To find a bulk modulus of 50.1 GPa within 6.0 GPa among 9 crystals that contain indium, we calculated the candidates one at a time with r2SCAN+D3(BJ) in the unnamed plane-wave code. Here is the mean nearest-neighbour distance for each candidate, taken from earlier calculations.

| candidate | structure | mean nearest-neighbour distance (Å) |
|---|---|---|
| YSc2InN4 | P2/m | 2.279 |
| InGeTe3 | P-31m | 2.628 |
| Al3In3SbAs3P2 | P31m | 2.486 |
| InAgSe2 | I-42d | 2.608 |
| AlInAsP | P3m1 | 2.467 |
| Sc2AlInN4 | Cm | 2.152 |
| AlGaInN3 | Cc | 1.937 |
| In6Sb2As3P | P31m | 2.628 |
| InAgS2 | I-42d | 2.489 |

Since earlier results for crystals that contain indium show a larger mean nearest-neighbour distance mostly going with a lower bulk modulus, the search follows that pattern when choosing candidates.

A first calculation for AlInAsP gives a bulk modulus of 73.6 GPa. That is too high, so next comes a crystal with a larger mean nearest-neighbour distance: InAgS2, at 2.489 Å. It gives 62.0 GPa. The result is above the target, so the next candidate should have a larger mean nearest-neighbour distance. InAgSe2, with 2.608 Å, comes out at 53.7 GPa. So this is the crystal we were looking for.